Selecting the biaxial strain in the (001) plane for a given band gap in Mg5ZnO6 (C2/m)

The aim is to determine the biaxial strain in the (001) plane at which the band gap of Mg5ZnO6 (C2/m) reaches 3.417 eV to within 0.020 eV. The question is addressed through calculations with PBE in VASP. Runs were possible at -3, -2, -1 and 0 % only, and the discussion below is confined to these settings.

A first run is made at -3 %, yielding 3.672 eV. With the initial run placed at the end of the range and its result lying above the target, every remaining candidate setting lies on a single side. Of these, -1 % is taken next, and it gives 3.482 eV. From the last two runs, a linear estimate gives about -0.3 %. Of the available settings, 0 % lies closest, and it yields 3.377 eV. It follows that none of the available settings satisfies the criterion. The target of 3.417 eV lies between the values obtained at -1 % and 0 %, two neighbouring settings, but each deviates by more than the tolerance. The smaller deviation belongs to 0 %, at 3.377 eV. By linear interpolation, the target would be reached at approximately -0.4 %.